The biaxial strain in the (10-10) plane is sought at which Ni (hcp) has a volume per atom of 10.071 Å³, with a tolerance of 0.020 Å³. Calculations with PBEsol in VASP decide the question. The set of permitted settings is restricted to -3, -2, -1 and 0 %.

The first run, at 0 %, gives 10.393 Å³.

The setting −1 % is chosen next, since the value so far is too high and stretching a crystal usually gives it more volume. The calculation at −1 % gives 10.280 Å³.

Assuming a straight line through the last two results, the target lies near −2.8 %. The run is made at the closest available setting, −3 %, and gives 10.074 Å³.

With this result the target of 10.071 Å³ is reached within the tolerance, and the search stops.

The following table lists each run described above, in the order performed.

```
strain (%),volume per atom (Å³)
0,10.393
-1,10.280
-3,10.074
```